A target ionisation energy among films with (11-20) faces that contain sulfur

This search covers 10 films with (11-20) faces that contain sulfur. The goal is an ionisation energy of 6.9 eV, within 0.1 eV. Each candidate is calculated in turn with HSE06 in VASP 6.6.1. The structures used here come from an earlier relaxation with PBEsol.

Earlier calculations give the band gap for every candidate. They are listed here.

| candidate | crystal structure | film | band gap (eV) |
|---|---|---|---|
| NaBiS2(11-20) | R-3m | 8.0 Å | 2.55 |
| MgS2(11-20) | R-3m | 7.9 Å | 2.29 |
| ZnS(11-20) | R3m | 7.6 Å | 3.92 |
| ScInSO(11-20) | – | 7 Å, O at the surface | 1.89 |
| Ge2SnS3(11-20) | P3m1 | 5.8 Å | 0.80 |
| Sn2TeS(11-20) | R-3m | 4.3 Å | 1.63 |
| NaS(11-20) | P6_3/mmc | 11.1 Å | 2.37 |
| Cd2SeS(11-20) | P3m1 | 8.4 Å | 2.71 |
| CsTmS2(11-20) | R-3m | 4.0 Å | 3.50 |
| GeSn2Te2S(11-20) | P3m1 | 6.3 Å | 0.67 |

For films with (11-20) faces that contain sulfur, earlier data link band gap and ionisation energy. A larger band gap mostly comes with a higher ionisation energy. The search follows this link.

First, MgS2(11-20) is calculated. It gives 5.9 eV. The last result is too low. A larger band gap should help, so CsTmS2(11-20) (3.50 eV) is calculated. It gives 5.6 eV. CsTmS2(11-20) did not follow the tendency. Its result is further from the target. The band gap is not the whole story, and the search goes on. To bring the value up toward the target, we try a larger band gap. ZnS(11-20), at 3.92 eV, gives 6.9 eV. The search is complete after three runs. This crystal meets the target.